The aim is to find the biaxial strain in the (010) plane at which Zn2SiGeP4 (Pc) has a volume per atom of 20.7 Å³, to within 0.1 Å³. Each trial setting is calculated with PBEsol using SIESTA. Runs are available at 0, +1.2, +2.4 and +3.6 % and at no other settings.

Starting at 0 %, we get a result of 19.6 Å³. The value obtained so far is too low. Since stretching a crystal usually gives it more volume, the next run uses +2.4 %, which gives 20.3 Å³. Fitting a straight line through the last two runs, we expect the target near +3.8 %. The closest setting available is +3.6 %, and there the result is 20.6 Å³. This is within the tolerance, so the search is complete.